The aim is to find the share of Se replaced by Te at which Bi2SeO2 (I4/mmm) has a distance to the site's neighbours of 3.594 Å, to within 0.002 Å. Each run uses r2SCAN in the unnamed plane-wave code. Only the settings 0, 7.69, 12.5 and 20 % can be computed.

Run one is made at 0 % and gives 3.551 Å. A value too low at the extreme setting leaves settings on one side only. Of these, 7.69 % comes next. Its result is 3.586 Å. The last step went the right way but not far enough. The next run, at 12.5 %, gives 3.588 Å. The value moved toward the target without reaching it, so the search continues to 20 %. There the result is 3.594 Å. With the target at 3.594 Å, the result falls within the tolerance. The search therefore stops.